## Search of crystals of four elements for a set value of effective hole mass

Among 10 crystals of four elements, one with an effective hole mass of 0.25 mₑ is wanted, to within 0.05 mₑ. The effective hole mass is obtained for each candidate in turn with r2SCAN, using VASP 6.6.1. The following table lists the minimum direct gap of the candidates, drawn from calculations carried out earlier.

| candidate | structure | minimum direct gap (eV) |
|---|---|---|
| Cd4TeSe2S | Pm | 0.7 |
| LiRePb2O6 | Fm-3m | 1.7 |
| Mg3Hg3SeS5 | P3m1 | 0.5 |
| HfGe4SnO8 | P2/m | 2.0 |
| Mg6Te2Se3S | P3m1 | 2.2 |
| MgPbTeSe | P3m1 | 2.1 |
| ZnBeSn2As4 | I-42m | 0.6 |
| BaZrAl2O6 | P2_1/c | 4.7 |
| AlGaTeS2 | Imm2 | 2.5 |
| Si2SnPbO8 | Cmmm | 1.6 |

For crystals of four elements, previous results indicate that the minimum direct gap and the effective hole mass tend to rise together, a larger minimum direct gap mostly accompanying a larger effective hole mass. The next candidate is chosen with this in mind. The search starts with ZnBeSn2As4, which gives 0.11 mₑ. That falls short, so the next candidate is Cd4TeSe2S, with a larger minimum direct gap of 0.7 eV. The calculation gives 0.27 mₑ. This is the crystal sought, as its value is close enough to 0.25 mₑ.